Target maximum zone-centre phonon frequency without LO shift within crystals that contain bismuth

The task is to find, among 15 crystals that contain bismuth, one whose maximum zone-centre phonon frequency without LO shift is 715.38 cm⁻¹ within 30.00 cm⁻¹. Calculations use SevenNet-0 in SevenNet, one crystal at a time. The bulk modulus of each candidate, known from earlier calculations:

| candidate | bulk modulus (GPa) |
|---|---|
| KNaBi2O6 (R3) | 49.1 |
| Sc6InBiN8 (C2/m) | 206.0 |
| NbSi2BiO8 (I-4m2) | 183.4 |
| Nb4AgBiO12 (P-1) | 43.7 |
| K2NbBiO6 (P4/mmm) | 108.7 |
| Mg3Bi2 (Pn-3m) | 23.7 |
| AlFeBi2O6 (R3) | 69.8 |
| NaBiSeS (Pmn2_1) | 33.5 |
| Sr2TaBiO6 (R-3) | 128.5 |
| Sc2FeBiO6 (R3) | 144.3 |
| LiBiO3 (R-3) | 61.0 |
| Ca2NbBiO6 (Amm2) | 42.7 |
| TaPb2BiO6 (R-3) | 111.1 |
| AlInBiSb (R3m) | 35.8 |
| SrVBi2 (I4/mmm) | 41.7 |

Earlier results for crystals that contain bismuth show that those with a higher bulk modulus mostly have a higher maximum zone-centre phonon frequency without LO shift. This guides the choice here. Calculated first, AlFeBi2O6 has a maximum zone-centre phonon frequency without LO shift of 600.68 cm⁻¹. That is too low, so a crystal with a higher bulk modulus is next: TaPb2BiO6, at 111.1 GPa. It gives 686.05 cm⁻¹. This is the crystal that was sought, and the search ends.